## Adjusting share of Mn replaced by Re to reach a target lattice parameter a in MnInNi2 (Heusler)

The aim is to find the share of Mn replaced by Re at which the lattice parameter a of MnInNi2 (Heusler) reaches 6.0728 Å, within 0.0020 Å, using PBE calculations in VASP 6.6.1. We can run the calculations at 0, 25, 75 and 100 %, and at no other settings.

Starting at 0 %, the calculation gives 6.0627 Å.

Too low at the extreme setting means the remaining settings are all on one side. The next run uses 75 % and returns 6.0926 Å.

The linear estimate through the last two points is about 25 %. At 25 %, the nearest setting available, the result is 6.0735 Å.

With this result inside the tolerance, no further runs are needed.